**Setting strain along [100] under uniaxial stress so that TaAlRu2 (P4/mmm) has the wanted volume per atom**

We look for the strain along [100] under uniaxial stress that brings the volume per atom of TaAlRu2 (P4/mmm) to 14.44 Å³, within 0.01 Å³, calculating each setting with PET-OMAD-S in UPET. The settings available for the runs are -1.5, -0.75, 0, +0.75 and +1.5 %, and no others.

Run one is at 0 %. It gives 14.34 Å³.

The current value is too low. From physics, stretching a crystal usually gives it more volume. That points us to +0.75 %, and the run gives 14.39 Å³.

Following a straight line through the two latest results, the target should lie near +1.50 %. The run at +1.5 %, the nearest setting, gives 14.44 Å³.

That is within the tolerance, and the search ends after three runs.

All runs so far are collected in the following table, in chronological order.

```
strain (%),volume per atom (Å³)
0,14.34
0.75,14.39
1.5,14.44
```